Task: find the pressure at which the volume per atom of La2MnNiS6 (Fm-3m) reached 18.47 Å³, within 0.07 Å³. Calculations were run with PET-OMat-S in UPET 0.3.1. Settings available for the runs: 0, 2.5, 5 and 7.5 GPa. Nothing in between could be run.

The series began at 2.5 GPa, with a result of 18.92 Å³. Result too high. Because pressure lowers the volume per atom, the search moved to 5 GPa, which returned 18.45 Å³. This result was close enough to the target of 18.47 Å³, within the tolerance, and the search was finished.